The aim is to find, among 15 crystals of four elements, one with an effective hole mass of 0.345 mₑ, within a tolerance of 0.070 mₑ. The calculations use PBEsol in VASP and are done one candidate at a time. The table below lists the band gap of each candidate, taken from earlier calculations.

```
candidate,band gap (eV)
KLaHf2O6 (I-42m),4.07
SrC2N2O2 (C2/c),5.14
LuScInN3 (Imm2),1.04
MgZnSi2N4 (P2_1),3.66
NaLiCrO4 (Cmcm),2.60
HfGeSn2O8 (Pmmm),1.23
ZrTiN2O (Cm),1.20
Cd6TeSeS4 (R3),0.70
ZrSi2GeO8 (I-4m2),1.55
Zn3Si2GeP6 (C2),0.55
Mg2AlAgS4 (Ama2),1.36
TaNbAs2O10 (Pm),0.66
YScInN3 (I4mm),0.56
Si4GePbN8 (F-43m),1.89
Y2ScInN4 (P2/m),0.71
```

We rely on a trend seen in earlier results for crystals of four elements. Those with a larger band gap mostly have a larger effective hole mass.

First we calculate HfGeSn2O8, which gives 1.747 mₑ. Since the result exceeds the target, the next choice is Zn3Si2GeP6, whose band gap of 0.55 eV is smaller. It yields 0.238 mₑ. Drawing a straight line through the last two results, we expect the target near a band gap of 0.60 eV. YScInN3, with 0.56 eV, is the nearest remaining candidate and gives 0.375 mₑ. This is the crystal we were looking for, and the search ends here.